## Selection among crystals of two elements by effective electron mass

The target is an effective electron mass of 0.165 mₑ, within 0.010 mₑ. The candidates are 14 crystals of two elements. One candidate at a time is calculated with PBE in FLEUR. Relaxation of the structures was done separately, with PBEsol. The band gap of every candidate is known from earlier calculations. It is listed below.

```json
[
  {"candidate": "SiC5 (P3m1)", "band gap (eV)": 1.1},
  {"candidate": "BAs (wurtzite)", "band gap (eV)": 1.1},
  {"candidate": "MgO (P4_2/mnm)", "band gap (eV)": 3.5},
  {"candidate": "CsF (rock salt)", "band gap (eV)": 5.6},
  {"candidate": "NaCl (rock salt)", "band gap (eV)": 5.2},
  {"candidate": "LiO (P6_3/mmc)", "band gap (eV)": 2.2},
  {"candidate": "MgF2 (fluorite)", "band gap (eV)": 6.5},
  {"candidate": "CsI (rock salt)", "band gap (eV)": 4.0},
  {"candidate": "RbCl (rock salt)", "band gap (eV)": 5.1},
  {"candidate": "Mg3As2 (Pn-3m)", "band gap (eV)": 0.7},
  {"candidate": "FeS2 (Pa-3)", "band gap (eV)": 0.3},
  {"candidate": "AlN (wurtzite)", "band gap (eV)": 4.2},
  {"candidate": "ZnO (P4_2/mnm)", "band gap (eV)": 0.8},
  {"candidate": "K2Se (antifluorite)", "band gap (eV)": 2.2}
]
```

This search draws on earlier results for crystals of two elements. In those, the effective electron mass was mostly larger when the band gap was larger. The next candidate is chosen accordingly. Candidate one is NaCl. The calculated value is 0.398 mₑ. The value is too high. The search moves to a smaller band gap. For LiO, with 2.2 eV, the result is 0.921 mₑ. The result for LiO moved away from the target. This runs against the rule of thumb. So the band gap is not all that counts. The search goes on. The next candidate, Mg3As2, has a smaller band gap of 0.7 eV, since the last result was too high. It gives 0.089 mₑ. The linear estimate from the last two results is a band gap of roughly 0.8 eV. ZnO, with 0.8 eV, is the closest of those left, and its result is 0.165 mₑ. This crystal meets the target of 0.165 mₑ. The search ends here.